### Search of crystals that contain selenium for a wanted maximum zone-centre phonon frequency without LO shift

It was to be found which of 10 crystals that contain selenium reaches a maximum zone-centre phonon frequency without LO shift of 485.14 cm⁻¹, within 10.00 cm⁻¹. For this, the candidates were calculated one at a time with r2SCAN, using the unnamed code. Listed below is the volume per atom of each candidate, taken from earlier calculations.

```json
[
  {"candidate": "HgSe", "structure": "zinc blende", "volume per atom (Å³)": 29.554},
  {"candidate": "AlAgSe2", "structure": "P6_3/mmc", "volume per atom (Å³)": 23.177},
  {"candidate": "CdSe", "structure": "zinc blende", "volume per atom (Å³)": 28.843},
  {"candidate": "ZnBeTeSe", "structure": "Pmm2", "volume per atom (Å³)": 22.642},
  {"candidate": "La2Se3", "structure": "P-3m1", "volume per atom (Å³)": 30.433},
  {"candidate": "InCuSe2", "structure": "I-42d", "volume per atom (Å³)": 24.565},
  {"candidate": "MgZnSe2", "structure": "R3m", "volume per atom (Å³)": 24.459},
  {"candidate": "SiSe2", "structure": "P3_221", "volume per atom (Å³)": 25.728},
  {"candidate": "ZnSe", "structure": "P6_3mc", "volume per atom (Å³)": 22.735},
  {"candidate": "TlAgSe", "structure": "Pnma", "volume per atom (Å³)": 24.771}
]
```

The candidates were chosen with the help of earlier results for crystals that contain selenium, in which a larger volume per atom mostly goes together with a lower maximum zone-centre phonon frequency without LO shift. The first calculation was done for SiSe2 and gave a maximum zone-centre phonon frequency without LO shift of 437.36 cm⁻¹. Too low, so the search moved to a smaller volume per atom, choosing TlAgSe at 24.771 Å³. It gave 154.92 cm⁻¹. For TlAgSe, the result went the wrong way, which shows that the volume per atom does not decide everything. The search was continued from there. To bring the result up, ZnBeTeSe was taken next, as its volume per atom of 22.642 Å³ is smaller. It gave 482.69 cm⁻¹. This agrees with the target of 485.14 cm⁻¹ within the tolerance, and the search was concluded with this crystal. In total, three runs were made.